To find which of 9 crystals that contain magnesium has a maximum zone-centre phonon frequency without LO shift of 357.44 cm⁻¹ within 40.00 cm⁻¹, I calculated the candidates one by one using the unnamed code at the PBEsol level.

The volume per atom of each candidate is known from earlier calculations and is listed in the following table.

```
candidate    structure  volume per atom (Å³)
MgZn4Se4S          R3m                  22.4
MgCdH3F           Amm2                  11.4
K2MgH4          I4/mmm                  15.3
Mg4ZnO5           Immm                   9.4
Mg2AlAuTe4       I-42m                  31.3
MgCo3O4           P3m1                  11.2
Mg3RuC4           Immm                  11.0
Mg4TiSiO8        F-43m                  10.0
MgCd3Te2Se2       P3m1                  30.8
```

The choice was guided by earlier results for crystals that contain magnesium, in which a larger volume per atom mostly came with a lower maximum zone-centre phonon frequency without LO shift.

A first calculation for Mg4TiSiO8 gave 800.22 cm⁻¹. This is too high, so I turned to a crystal with a larger volume per atom: K2MgH4, whose volume per atom is 15.3 Å³. It gave 1192.19 cm⁻¹. With K2MgH4, the value moved away from the target instead of toward it, so the volume per atom cannot be the only factor. To bring the value down, I chose MgCd3Te2Se2, whose volume per atom is larger at 30.8 Å³. Its result was 270.50 cm⁻¹. To bring the value up, I chose MgZn4Se4S, whose volume per atom is smaller at 22.4 Å³. Its result was 333.35 cm⁻¹. With this result inside the tolerance, this crystal is the one sought, found after four runs.